### A target Young's modulus among crystals of space group P-6m2

I look for a Young's modulus of 168 GPa, within 8 GPa, among 10 crystals of space group P-6m2. The calculations are done with PET-OMat-S in UPET, one crystal at a time.

From earlier calculations I already know the volume per atom of each candidate:

| candidate | volume per atom (Å³) |
|---|---|
| Mn2CoRuGe2 | 13.237 |
| Ni3Pd | 12.130 |
| Ca2AsBr | 33.550 |
| Mn6GaBi | 13.742 |
| Ca2SbBr | 38.217 |
| FeNiTeSe | 17.559 |
| MgHfHg6 | 22.196 |
| CrMoB4 | 8.548 |
| CoCuPt2 | 13.781 |
| Ca2BiBr | 34.456 |

Within crystals of space group P-6m2, earlier results point to a trend: the volume per atom and the Young's modulus mostly move in opposite directions. I choose the next candidate with this in mind. My first choice is FeNiTeSe, with a result of 47 GPa. The value falls short, so I look for a smaller volume per atom and pick Ni3Pd, at 12.130 Å³. Its result is 170 GPa. That meets the target 168 GPa within the tolerance, so the search ends with this crystal.